# Selecting from antimony-doped crystals by substitution energy

Among 14 antimony-doped crystals, a crystal with a substitution energy of 2.66 eV, within 0.10 eV, is sought. The candidates are calculated individually with r2SCAN in the unnamed code.

The table below lists the change in volume per atom of each candidate, taken from previous calculations.

| candidate | crystal structure | defect | change in volume (%) |
|---|---|---|---|
| Co3PdSi3Ge | R3 | Sb-doped, cell of 32 atoms | 2.123 |
| ScN | P6_3/mmc | Sb-doped, cell of 32 atoms | 7.117 |
| Zr3Ti3SiGe2 | P-62m | Sb-doped, cell of 54 atoms | 0.757 |
| Bi | R-3m | Sb-doped, cell of 32 atoms | −0.366 |
| NiPt5SiGe3 | Amm2 | Sb-doped, cell of 30 atoms | 1.806 |
| Ti3PbO7 | P2_1/m | Sb-doped, cell of 44 atoms | −0.813 |
| Ca3Zn2Cu2P4 | P-3m1 | Sb-doped, cell of 33 atoms | 2.725 |
| Ir4SiGe3 | R3 | Sb-doped, cell of 32 atoms | 2.514 |
| Sr3SnO | Pm-3m | Sb-doped, cell of 35 atoms | −0.360 |
| Cd5Hg2Te6Se | Imm2 | Sb-doped, cell of 28 atoms | −0.270 |
| SiGe4Sn3 | P-43m | Sb-doped, cell of 32 atoms | 0.917 |
| Cs2SnI5Br | I4mm | Sb-doped, cell of 36 atoms | −0.180 |
| MgCu2SiS4 | Pmn2_1 | Sb-doped, cell of 32 atoms | 3.349 |
| ScInTe2 | R3m | Sb-doped, cell of 28 atoms | −0.763 |

Earlier results for antimony-doped crystals show that those with a larger change in volume per atom mostly also have a higher substitution energy. This relation guides the choice of the next candidate. The first result, for Sb-doped Ca3Zn2Cu2P4, is 1.03 eV. The value lies below the target. Moving to a larger change in volume per atom, the next choice is Sb-doped MgCu2SiS4 (change in volume per atom: 3.349 %), with the result 2.72 eV. With this result inside the tolerance, the crystal is identified and the search stops.